The question here is at which strain along [0001] under uniaxial stress the minimum direct gap of B2PN (P3m1) reaches 0.70 eV, within 0.01 eV. We answer it with PW91 calculations in ABINIT. The geometry of each crystal comes from an earlier relaxation with PBEsol. Keep in mind that runs are possible only at 0, +1, +2 and +3 %, and at no other setting.

The first run is at 0 %, and it gives 0.97 eV. Since the first run sat at one end of the range and its value was already too high, there is only one direction left to go. So we move to +2 %, which gives 0.81 eV.

From the last two runs, a linear estimate says about +3.4 %. We go to +3 %, as close as we can get, and the result is 0.70 eV. Close enough, so no further runs are needed.